At which pressure does the lattice parameter b of Ta2Se5 (Cmmm) reach 15.26 Å, within 0.02 Å? PBE calculations in VASP 6.6.1 answer this. Calculations are available only at 0, 0.5, 1, 1.5 and 2 GPa.

The first run, at 0 GPa, gives 15.57 Å. The last result is too high. As pressure usually shortens the lattice parameters, the next candidate is 0.5 GPa, whose run gives 15.50 Å. Drawing a straight line through the last two runs puts the target near 2.21 GPa. The closest available setting is 2 GPa, which gives 15.27 Å. The result meets the target of 15.26 Å within the tolerance. The search is complete.